A search among crystals of space group Cmmm for a chosen density of states near the Fermi level

Calculations with r2SCAN in Quantum ESPRESSO were made one candidate at a time to find which of 9 crystals of space group Cmmm had a density of states near the Fermi level of 0.46 states/eV per atom, with a tolerance of 0.03 states/eV per atom. Relaxation of the crystal structures had been carried out earlier, with PBE. The mean atomic mass of each candidate was already known and is listed in the following table.

| candidate | mean atomic mass (u) |
|---|---|
| Zr3VN4 | 48 |
| TiVO4 | 27 |
| TiTa | 114 |
| Ni3Pt | 93 |
| NbW | 138 |
| Fe2Ni3Pt3 | 109 |
| AlCu2Pt | 87 |
| VSi | 40 |
| V2S5 | 37 |

Previous results had indicated that, among crystals of space group Cmmm, a higher mean atomic mass usually meant a higher density of states near the Fermi level, and candidates were chosen with this in view. Starting with TiTa, the calculation gave 1.68 states/eV per atom. Since the result was too high, the search moved to TiVO4, a crystal with a lower mean atomic mass of 27 u. Its value was 0.44 states/eV per atom. With this, the crystal in question had been found, and the search concluded.